Candidates from crystals that contain selenium with a required density

We look for a crystal among 10 crystals that contain selenium whose density is 6.34 g/cm³, to within 0.10 g/cm³. Each candidate is calculated in turn with SevenNet-l3i5, using SevenNet 0.13.0.

Each candidate's mean atomic mass, which is known beforehand, is given below.

```
candidate             mean atomic mass (u)
Na2Se (antifluorite)                 41.65
Zn2SeS (Cm)                          60.45
Ba2Hf2Te3Se3 (P-6m2)                125.14
Li2TaNbSe6 (R-3)                     76.16
YSe (zinc blende)                    83.94
ZnCu2GeTeSe3 (P1)                    78.70
CuAgGeSe3 (Cm)                       80.16
Al2GaInSe6 (R3)                      71.23
Sn2TeSe (R-3m)                      111.00
Mg3Zn2Se2S3 (R3m)                    45.78
```

Among crystals that contain selenium, a higher mean atomic mass has mostly gone together with a higher density in earlier results. The search uses this as a guide.

Starting with ZnCu2GeTeSe3, we obtain a density of 5.49 g/cm³. Since the value is too low, the next candidate is YSe, with a higher mean atomic mass of 83.94 u. Its result is 4.18 g/cm³. This does not follow the rule of thumb: YSe takes the result away from the target. Other factors besides the mean atomic mass play a part, and the search goes on. To bring the value up, we go to a higher mean atomic mass. The candidate Ba2Hf2Te3Se3, at 125.14 u, gives 6.41 g/cm³. The result for Ba2Hf2Te3Se3, 6.41 g/cm³, meets the target, so the search ends here.